### Finding the strain along [001] under uniaxial stress that gives ZrHfO4 (Pc) a target effective hole mass

At which strain along [001] under uniaxial stress does the effective hole mass of ZrHfO4 (Pc) come to 1.899 mₑ, within 0.003 mₑ? To answer this, PBE calculations are run in VASP 6.6.1 at several settings. Only the settings -0.5, 0, +0.5 and +1 % can be computed.

The search starts at 0 %, where the result is 1.820 mₑ. The value so far is too low, but one run gives no direction. A second run at -0.5 % gives 1.786 mₑ. The last two results define a straight line that reaches the target at about +1.16 %. Since the closest setting available is +1 %, the next run uses it and gives 1.905 mₑ. The runs at 0 % and +1 % bracket the target. A run at +0.5 %, which lies between them, gives 1.892 mₑ. The search ends without a setting inside the tolerance. Between +0.5 % and +1 %, two adjacent settings, the result passes through 1.899 mₑ, yet neither run is close enough. The nearer one is +1 %, giving 1.905 mₑ, and a linear estimate puts the target at roughly +0.77 %.

Each run mentioned above is summarised in the table that follows, in the order it was made.

\begin{tabular}{lr}
\hline
strain (\%) & hole mass (mₑ) \\
\hline
0 & 1.820 \\
-0.5 & 1.786 \\
1 & 1.905 \\
0.5 & 1.892 \\
\hline
\end{tabular}